Using B3LYP in VASP, runs on NaF (rock salt) are made at several values of pressure until the band gap comes to 8.87 eV, within 0.02 eV. Prior to these calculations, all structures had been relaxed using PBEsol. The accessible settings are limited to 0, 1.5, 3 and 4.5 GPa, and the answer is therefore confined to these values.

A first calculation was made at 0 GPa. It gave 8.69 eV. Because the first run was made at the extreme setting and its result was too low, the search can proceed in one direction only. The run at 1.5 GPa followed and gave 8.86 eV. The target is thus met within the tolerance, and the search concludes.